We searched 11 crystals of four elements for one with an effective hole mass of 0.90 mₑ, within 0.07 mₑ. Each candidate was calculated in turn with PBE in VASP. Earlier calculations provide the minimum direct gap for all candidates. The table lists them.

```
candidate    structure  minimum direct gap (eV)
SrZrAl2O6        P-3m1                     2.40
Ca6AsPCl6       P4/mmm                     1.83
Al5GaSb2As4         P1                     0.85
MgZrAl2O6          R32                     3.74
Sr3CaPtO6         R-3c                     2.30
Al5In2As6P          Cm                     1.01
Sc2AsPO8         I-4m2                     3.83
Y2GaInN4            Cm                     0.87
Si2GeCO8            P3                     4.11
YSc2In2N5         R-3m                     1.83
InCuGeS4           I-4                     1.11
```

The choice of candidates followed a trend from earlier results for crystals of four elements. In these, the minimum direct gap and the effective hole mass mostly rise together.

1. The first candidate is Al5In2As6P. Its effective hole mass is 0.20 mₑ.
2. To raise the result, we chose Ca6AsPCl6, whose minimum direct gap is larger (1.83 eV). This gives 0.44 mₑ.
3. A straight line through the last two results puts the target at a minimum direct gap of about 3.40 eV. Of the remaining candidates, MgZrAl2O6 comes nearest (3.74 eV). It gives 0.87 mₑ.

Its value matches 0.90 mₑ within the tolerance, so this crystal is the one we looked for.